## Finding a crystal with a given band gap among crystals that contain tellurium

Take 9 crystals that contain tellurium. We look for a band gap of 0.46 eV, with a tolerance of 0.05 eV. We calculate one crystal after another with AM05 in VASP 6.6.1. First, the known values. Earlier calculations give each candidate's formation energy, as listed here.

| candidate | structure | formation energy (eV/atom) |
|---|---|---|
| Na2LiCuTe2 | P-6m2 | -0.661 |
| ZnTe | wurtzite | -0.408 |
| ZnTe | zinc blende | -0.414 |
| InAuTe2 | P3m1 | -0.158 |
| ZnTe | P6_422 | -0.271 |
| HgTe | wurtzite | -0.176 |
| GeBi2Te2Se2 | I-4m2 | -0.109 |
| In2HgTe4 | I-42m | -0.282 |
| Ga3CuP2Te2 | P-4m2 | -0.291 |

Earlier results give us a hint for crystals that contain tellurium. Those with a higher formation energy mostly have a smaller band gap. We let this guide the choice.

We start with Na2LiCuTe2. The result is 0.72 eV. The value is above the target. Next comes a crystal with a higher formation energy: ZnTe (zinc blende), at -0.414 eV/atom. Its result is 1.26 eV. With ZnTe (zinc blende), we got further from the target. The rule of thumb did not hold here. The formation energy clearly is not the whole story. To bring the value down I take HgTe, whose formation energy of -0.176 eV/atom is higher. It yields 0.00 eV. Fit a line through the two latest results. It suggests a formation energy of roughly -0.263 eV/atom. Among the rest, ZnTe (P6_422) is closest with -0.271 eV/atom. That gives 0.44 eV. That is close enough to the target. This crystal is the one, and it took four runs to find.